Screening single layers that contain tellurium for a prescribed work function

We search 13 single layers that contain tellurium for a work function of 4.761 eV within 0.020 eV. The work function of each candidate is calculated separately with PBE+D3(BJ) in the unnamed code.

The table below gives the mean nearest-neighbour distance of each candidate. All values come from earlier calculations.

\begin{tabular}{lr}
\hline
candidate & mean nearest-neighbour distance (Å) \\
\hline
MoTeSe & 2.607 \\
WTe2 & 2.748 \\
HfTe2 & 2.882 \\
WMoTe4 & 2.740 \\
ZrTe2 & 2.897 \\
TaGaTe4 & 2.795 \\
NbWTe4 & 2.743 \\
MoTe2 & 2.730 \\
GaTlTeS & 2.604 \\
LaCeTe6 & 3.167 \\
TiVTe4 & 2.720 \\
In2Te3 & 2.930 \\
ZrTi2SnTe8 & 2.802 \\
\hline
\end{tabular}

The choice of candidates is guided by earlier results for single layers that contain tellurium. In these, the work function is mostly larger when the mean nearest-neighbour distance is larger.

The first candidate is MoTeSe, with a work function of 4.611 eV.

Too low a result calls for a larger mean nearest-neighbour distance. The candidate TiVTe4, at 2.720 Å, gives 4.707 eV.

A linear estimate from the last two results places the target near a mean nearest-neighbour distance of 2.784 Å. The closest remaining candidate is TaGaTe4, at 2.795 Å, which gives 4.766 eV.

This value is within the tolerance. The search ends with this crystal, after three runs.